Which biaxial strain in the (010) plane gives AlPO4 (P2_1) a volume per atom of 17.032 Å³, within 0.100 Å³? Runs with PBE in VASP settle it. The search is limited to -3, -1.5, 0, +1.5 and +3 %, as runs at other settings are not possible.

A run at 0 % yields 16.218 Å³. The current value is too low. It is known that stretching a crystal usually gives it more volume. This points to +3 %, and the run there gives 17.232 Å³. The target sits between the runs at 0 % and +3 %, so the next run is at +1.5 %, with 16.693 Å³. Between +1.5 % and +3 % the result crosses 17.032 Å³, yet neither setting lands within the tolerance. No setting in between is available. The nearest result is 17.232 Å³, from +3 %. Interpolating linearly gives about +2.4 %.

The table below lists all runs in the order they were made.

| strain (%) | volume per atom (Å³) |
|---|---|
| 0 | 16.218 |
| 3 | 17.232 |
| 1.5 | 16.693 |